The biaxial strain in the (0001) plane at which NaTlO2 (R-3m) reaches a target c-axis lattice thermal conductivity at 300 K

Which biaxial strain in the (0001) plane gives NaTlO2 (R-3m) a c-axis lattice thermal conductivity at 300 K of 4.7 W/(m K), within 0.1 W/(m K)? We address this with PBEsol calculations in VASP 6.6.1. Calculations are available only at -3, -2, -1 and 0 %.

We begin with 0 %, which gives 3.6 W/(m K).

The opening run, at an extreme setting, returns too low a value. This leaves settings on one side only. With -1 %, the result is 4.0 W/(m K).

We draw a straight line through the last two results. It reaches the target at about -2.8 %. At -3 %, the nearest option, we obtain 4.7 W/(m K).

The search is complete after three runs, as this result lies within the tolerance.